Screening films with (010) faces that contain silicon by work function

Which of 9 films with (010) faces that contain silicon reaches a work function of 3.02 eV, within 0.07 eV? We answer by computing candidates in turn with PBE in VASP 6.6.1.

Earlier calculations give the mean nearest-neighbour distance of each candidate, as listed below.

```json
[
  {"candidate": "HfPtSi(010)", "crystal structure": "Pnma", "film": "7.8 Å", "mean nearest-neighbour distance (Å)": 2.529},
  {"candidate": "ZrSi(010)", "crystal structure": "–", "film": "8 Å, Si at the surface", "mean nearest-neighbour distance (Å)": 2.557},
  {"candidate": "TaNbSi2(010)", "crystal structure": "Amm2", "film": "4.9 Å", "mean nearest-neighbour distance (Å)": 2.589},
  {"candidate": "LaSi(010)", "crystal structure": "Pnma", "film": "6.0 Å", "mean nearest-neighbour distance (Å)": 2.775},
  {"candidate": "Si2GeSnC2(010)", "crystal structure": "Cm", "film": "5.2 Å", "mean nearest-neighbour distance (Å)": 1.994},
  {"candidate": "NiRuSi2(010)", "crystal structure": "Pmn2_1", "film": "10.9 Å", "mean nearest-neighbour distance (Å)": 2.336},
  {"candidate": "Ca2AgSi(010)", "crystal structure": "Amm2", "film": "7.8 Å", "mean nearest-neighbour distance (Å)": 2.810},
  {"candidate": "ZrHfSi2(010)", "crystal structure": "P2_1/m", "film": "3.8 Å", "mean nearest-neighbour distance (Å)": 2.575},
  {"candidate": "Ni3Pd2PtSi3(010)", "crystal structure": "Amm2", "film": "15.9 Å", "mean nearest-neighbour distance (Å)": 2.361}
]
```

The choice of candidates follows a trend in earlier results for films with (010) faces that contain silicon. There, a larger mean nearest-neighbour distance mostly comes with a smaller work function.

The search begins with NiRuSi2(010). Its work function is 4.62 eV. The value lies above the target, so we move to a larger mean nearest-neighbour distance. Ca2AgSi(010) has 2.810 Å and gives 2.96 eV. The target, 3.02 eV, is thus met by this crystal. In total the search took two runs.